At which strain along [100] under uniaxial stress does the volume per atom of Ti2CN (P4/mmm) reach 9.626 Å³, within 0.008 Å³? I answer this question with PBEsol calculations in the unnamed plane-wave code. I can only run the calculation at the following settings: -1, 0, +1 and +2 %.

My first run is at 0 %. The result is 9.570 Å³. My result is too low at this point. Since stretching a crystal usually gives it more volume, the next setting should be +2 %. It gives 9.681 Å³.

A straight line through the last two runs reaches the target at about +1.0 %. The nearest setting available is +1 %, which gives 9.625 Å³. This is within the tolerance, so the search ends here.